**Which of the crystals that contain arsenic has the wanted effective hole mass**

Which of these 10 crystals that contain arsenic reaches an effective hole mass of 0.392 mₑ within 0.060 mₑ? Running them in turn with TASK in VASP. Geometry came from an earlier relaxation with HSE06, not with the method used here.

Earlier calculations give the minimum direct gap of each candidate. They are listed below.

```
candidate           minimum direct gap (eV)
GaAs (wurtzite)                         1.5
ZnAlAsSe (R3m)                          2.9
Al2CuAsTe2 (I-4m2)                      1.7
BeCdSi2As4 (I-4)                        2.0
Al2CuAsSe2 (I-4m2)                      1.9
Al2CuAsS2 (I-4m2)                       2.1
ZnCdSi2As4 (I-4)                        2.0
InAsO3 (R3m)                            4.7
GaAsO3 (R3m)                            5.1
Na3AsSe4 (I-43m)                        1.6
```

We pick using a trend seen before in crystals that contain arsenic. Those with a larger minimum direct gap mostly have a larger effective hole mass. The trend is not assumed beyond crystals that contain arsenic. First calculation, InAsO3: 2.339 mₑ. Over target, so smaller minimum direct gap next. Candidate GaAs, minimum direct gap 1.5 eV. Result: 0.184 mₑ. Linear estimate for minimum direct gap: 1.8 eV. Al2CuAsSe2 is closest among those left, with 1.9 eV. Value 0.657 mₑ. From the last two results, a straight line points to a minimum direct gap of about 1.7 eV. Ran Al2CuAsTe2 (1.7 eV): 0.412 mₑ. This is the crystal we were looking for. The search ends.